I searched 13 crystals that contain oxygen for one with a density of 3.69 g/cm³, allowing 0.10 g/cm³ either way. The density of each candidate came from a separate PBE+D3(BJ) calculation in GPAW.

For each candidate, the mean atomic mass is already known, as listed below.

| candidate | structure | mean atomic mass (u) |
|---|---|---|
| WMoS2O2 | P-6m2 | 62.65 |
| Al2SnPbO6 | P-3m1 | 47.59 |
| ZnO | rock salt | 40.69 |
| NiO2 | P6_3/mmc | 30.23 |
| Y4TeSeO4 | C2/m | 62.62 |
| TiAl2PbO6 | P-3m1 | 40.50 |
| Ti2CO2 | I-4m2 | 27.95 |
| CeSO | half-Heusler | 62.73 |
| MgI2O6 | P3 | 41.57 |
| SbPO4 | P2_1/m | 36.12 |
| Sb2Se2O | P4/nmm | 83.49 |
| PbO | P4/nmm | 111.60 |
| MgSn3O4 | Amm2 | 55.55 |

Among crystals that contain oxygen, a higher mean atomic mass has mostly gone with a higher density in earlier results. I used that to guide the choice.

The first candidate is PbO, and its density comes out at 9.21 g/cm³.

This is more than the target, which points toward a lower mean atomic mass. Ti2CO2, with 27.95 u, gives 3.71 g/cm³.

This is close enough to the target of 3.69 g/cm³, so the search ends here, after two runs.